Calculations with PBE in SIESTA 5.4.2 are run on 10 crystals of space group R-3m in turn. The aim is a volume per atom of 34.80 Å³. The tolerance is 0.90 Å³. The search uses the known mean atomic mass of each candidate, given below.

```
candidate,mean atomic mass (u)
CoNi3Si8,38.3
SnPbSe2,121.0
IrRu,146.6
MgSnSe2,75.2
Ta3Nb2C5,78.9
BaSrF4,50.2
LiCoO2,24.5
SnPbTe2,145.3
Cs4TiSnI12,123.4
NaCu3O2,40.9
```

Earlier results cover crystals of space group R-3m. They show that a higher mean atomic mass mostly comes with a larger volume per atom. The workflow uses this to pick candidates. The first calculation is for SnPbSe2. The volume per atom is 29.62 Å³. The result lies below the target. The search moves to a higher mean atomic mass. The next candidate is SnPbTe2, with 145.3 u. It yields 34.60 Å³. The target of 34.80 Å³ is met by this crystal. The search stops after two runs.